At which biaxial strain in the (001) plane does the density of Tl3GeF7 (P4/mbm) come to 7.386 g/cm³, within 0.010 g/cm³? This was answered with PBEsol calculations in GPAW. Runs were possible only at -1.6, -0.8, 0, +0.8 and +1.6 %.

At +0.8 %, the first run gave 7.220 g/cm³.

The last value came out too low. As stretching a crystal usually lowers its density, the appropriate side was clear, and −0.8 % produced 7.328 g/cm³.

From a straight line through the last two points, the target lay at about −1.66 %. A run at the nearest available setting, −1.6 %, returned 7.380 g/cm³.

The result fell inside the tolerance, so no further runs were made. The search took three runs.